At what pressure does Pd8SiGe3 (Pmm2) have a mean nearest-neighbour distance of 2.508 Å, within 0.001 Å? Calculations with MACE-MPA-0 in MACE answer this. Of all possible settings, only 0, 4, 8 and 16 GPa are covered by calculations.

At 16 GPa, the starting point, the result is 2.500 Å. At this point the value is too low. From physics, pressure usually brings the atoms closer together, so 4 GPa comes next, with a result of 2.511 Å. On a straight line through the previous two results the target falls at about 7.3 GPa. Running at 8 GPa, the nearest setting, gives 2.507 Å. Here the result is close enough to 2.508 Å to fall within the tolerance, which ends the search.